The target is a formation energy of −0.9746 eV/atom, within 0.1000 eV/atom. The candidates are 13 crystals that contain titanium. One candidate at a time is calculated with PBE in VASP 6.6.1. Earlier calculations provide the mean nearest-neighbour distance for all candidates. The table gives them.

| candidate | structure | mean nearest-neighbour distance (Å) |
|---|---|---|
| Ti6CN5 | C2/m | 2.12 |
| TiCuSb | P6_3/mmc | 2.71 |
| TiTa | P4/mmm | 2.80 |
| LaTiAsO6 | P312 | 1.95 |
| ZrTiGe2O8 | P2 | 1.93 |
| HfTiRuN3 | P3m1 | 2.16 |
| Hf2TiVO8 | P2/m | 1.98 |
| TiSiN2O | Cc | 1.72 |
| TiCo2MoSi2 | P2_1/m | 2.37 |
| TiAl4W | Amm2 | 2.69 |
| ZrTi2Pb3O9 | Pmm2 | 2.02 |
| HfTiNb2N4 | P2/m | 2.18 |
| K2La2Ti3O10 | I4/mmm | 2.08 |

Among crystals that contain titanium, a larger mean nearest-neighbour distance mostly goes with a higher formation energy. This rule comes from earlier results. It is used to pick the next candidate.

The first candidate is TiAl4W. Its formation energy comes out as −0.2113 eV/atom. The value is too high. The search moves to a smaller mean nearest-neighbour distance. For TiCo2MoSi2, with 2.37 Å, the result is −0.6755 eV/atom. The linear estimate from the last two results is a mean nearest-neighbour distance of roughly 2.16 Å. HfTiRuN3, with 2.16 Å, is the closest of those left, and its result is −0.9646 eV/atom. This result meets the target of −0.9746 eV/atom. The search ends with this crystal.